At which biaxial strain in the (0001) plane does the mean nearest-neighbour distance of InGaZnO4 (R3m) reach 1.9814 Å, within 0.0010 Å? I answer this question with calculations using vdW-DF3-opt2 in Quantum ESPRESSO 7.5. The available data are limited to the settings -3, -2, -1 and 0 %.

The first run, at 0 %, gives 1.9937 Å.

The search has so far produced a value that is too high. As stretching a crystal usually moves its atoms apart, the setting to try next is -2 %. Its result is 1.9819 Å. With this result inside the tolerance, no further runs are needed. The search took two runs.